Problem: at which biaxial strain in the (10-10) plane does the mean nearest-neighbour distance of SiC (P3m1) reach 1.8622 Å, within 0.0030 Å? I answer this with Tersoff calculations in LAMMPS 22 Jul 2025. Runs are only possible at -2, -1, 0, +1 and +2 %.

My first calculation is at 0 %, and the result is 1.8711 Å. −2 % is the next setting I try, because the value is too high and stretching a crystal usually moves its atoms apart. It yields 1.8411 Å. A straight line through the last two runs reaches the target at about −0.6 %. The nearest available setting is −1 %, which gives 1.8560 Å. No setting meets the tolerance. −1 % and 0 % are neighbours and bracket the target of 1.8622 Å, yet both miss it. I take −1 % as the closest, with 1.8560 Å, and note that linear interpolation puts the target at about −0.6 %.

All runs from the steps above are listed below in the order I made them.

```
strain (%),mean nearest-neighbour distance (Å)
0,1.8711
-2,1.8411
-1,1.8560
```